## Screening crystals of space group Pmm2 that contain selenium for effective hole mass

Calculations with r2SCAN in VASP determine the effective hole mass of 13 crystals of space group Pmm2 that contain selenium, one at a time, until one comes to 0.268 mₑ, within 0.010 mₑ.

For each candidate, the band gap is known from earlier calculations:

| candidate | band gap (eV) |
|---|---|
| MgCdSeS | 2.16 |
| Zn8Te7Se | 1.53 |
| Zr3TiSe8 | 0.64 |
| BeCdSeS | 2.03 |
| Rb2Li2SeS | 3.14 |
| Cd8Te7Se | 1.02 |
| Mg8Te7Se | 2.82 |
| GaCuSeS | 0.53 |
| MgCdHg2Se4 | 0.58 |
| CdPbTeSe | 0.74 |
| MgHgTeSe | 0.81 |
| Pb4Te2SeS | 0.70 |
| Cd3HgSe2S2 | 0.72 |

The choice among crystals of space group Pmm2 that contain selenium is guided by earlier results. Within crystals of space group Pmm2 that contain selenium, a larger band gap mostly comes with a larger effective hole mass. The search starts with MgHgTeSe, which gives 0.225 mₑ. The target lies above this value, so Cd8Te7Se, at a larger band gap of 1.02 eV, is calculated next: 0.239 mₑ. The last two results, joined by a straight line, point to a band gap of about 1.46 eV. Zn8Te7Se, at 1.53 eV, is the closest left and gives 0.271 mₑ. This crystal satisfies the target, and no further candidates are needed.